Among 13 crystals that contain tellurium, one with an effective hole mass of 0.51 mₑ, within 0.02 mₑ, is sought. Calculations use revTPSS in VASP, one candidate per run. Minimum direct gap for each candidate, from earlier calculations:

```
candidate     structure  minimum direct gap (eV)
Mg4Te3Se          P-43m                     2.35
Cd4Te3Se          P-43m                     0.75
GePbTeS             R3m                     0.55
ZnCdTe2             R3m                     0.93
HgPb4Te4Se          R3m                     0.84
Zn3TeSeS           Imm2                     1.34
Li2SnTeO6            R3                     2.20
Mg4TeSe3            R3m                     1.81
Be4Te3Se          P-43m                     2.00
MgPbTeSe           P3m1                     1.51
CdTe        zinc blende                     0.89
SnPb4Te5         I4/mmm                     0.54
SrCaTeS             R3m                     2.33
```

For crystals that contain tellurium, earlier results show that those with a larger minimum direct gap mostly have a larger effective hole mass. The next candidate is chosen on this basis.

Starting with Zn3TeSeS, the calculated effective hole mass is 0.27 mₑ.

The last value is too low. Moving to a larger minimum direct gap, the next candidate is MgPbTeSe, with 1.51 eV. It gives 0.48 mₑ.

Since the value falls short of the target, Mg4TeSe3 is chosen next for its larger minimum direct gap of 1.81 eV. Result: 0.52 mₑ.

The target of 0.51 mₑ is met by this crystal, and the search stops here.